The task is to find the strain along [110] under uniaxial stress at which TiZn3 (Cu3Au type) has a density of 7.498 g/cm³, within 0.004 g/cm³. For this, calculations are made with LDA in SIESTA 5.4.2. For this question, the settings at which runs can be carried out are -1, 0, +1 and +2 %, and no others.

A value of 7.464 g/cm³ is found in the first run, which is made at +1 %.

So far the result is too low. It is known that stretching a crystal usually lowers its density. Accordingly, 0 % is tried next, and 7.497 g/cm³ is obtained. The required accuracy has been reached, and the search is finished with two runs.